We search 14 crystals that contain arsenic for a mean nearest-neighbour distance of 2.5882 Å, allowing a deviation of 0.0100 Å. The calculations, one candidate at a time, use MACE-MPA-0+D3(BJ) in MACE. For each candidate we already know the mean atomic mass, as listed below.

```
candidate,mean atomic mass (u)
Ga4InAs2P3 (R3m),64
Al2InAsP2 (Imm2),51
AlGa3In2Sb5As (Cm),96
In4Sb2AsP (P3m1),101
Al2AsPO8 (I-4),24
AlGaAsP (Pm),51
Ga3In2As5 (Cm),81
Ca3Ag3AsP2 (P-6),65
Ga6AsP5 (Cm),54
Al2InAs3 (C222),66
Ga2In2AsP3 (R3m),67
AlGaInAs3 (P3m1),73
GaInSbAs (Cm),95
Al3Sb2As (P3m1),67
```

Earlier results for crystals that contain arsenic show that those with a higher mean atomic mass mostly have a larger mean nearest-neighbour distance, and we use this to guide the choice of candidates.

We start with Ga3In2As5, whose mean nearest-neighbour distance comes out as 2.4999 Å. Since we are below the target, the next candidate should have a higher mean atomic mass. We choose GaInSbAs, whose mean atomic mass is 95 u, and get 2.5865 Å. This crystal is therefore the one we were looking for, and the search ends here.